For HgSe (wurtzite), the question is which share of Se replaced by S gives a transverse speed of sound of 1.321 km/s within 0.006 km/s. Each run is a PBEsol calculation in the unnamed code. The entries for this crystal cover 0, 25, 50, 75 and 100 % and no other settings.

The search begins at 100 % with a result of 1.439 km/s. Because the first run, at the end of the range, gave too high a value, all remaining candidates lie on one side. The next is 75 %, with a result of 1.393 km/s. A linear estimate through the last two points gives about 36 %, so the next run is at 25 %. It yields 1.335 km/s. The change was in the right direction but too small. A run further on, at 0 %, gives 1.319 km/s. The run at 0 % gives 1.319 km/s, which meets the target of 1.321 km/s. By interpolation between runs, 1.321 km/s corresponds to roughly 3.1 %.